The goal is a lattice parameter a of 19.48 Å for Ga2InN3 (Cm), give or take 0.10 Å. The question is what share of Ga replaced by Sc gets there. We use MACE-MPA-0 calculations in MACE 0.3.16 to find out. Runs were possible at a fixed set of settings only. These were 0, 25, 50, 75 and 100 %.

The first run is at 0 %. It gives 17.34 Å.

With 25 %, the value is 17.74 Å. This setting comes next because the first run, at one end of the range, gave a value that was too low. Only one side was left to try.

That step went the right way but not far enough. So we go on to 75 %. It gives 18.14 Å.

Right direction, too small a step. At 100 %, further on, the result is 19.50 Å.

This is close enough to the target of 19.48 Å. The search stops after four runs.

An interpolation between the runs puts the exact value of 19.48 Å at about 99.6 %.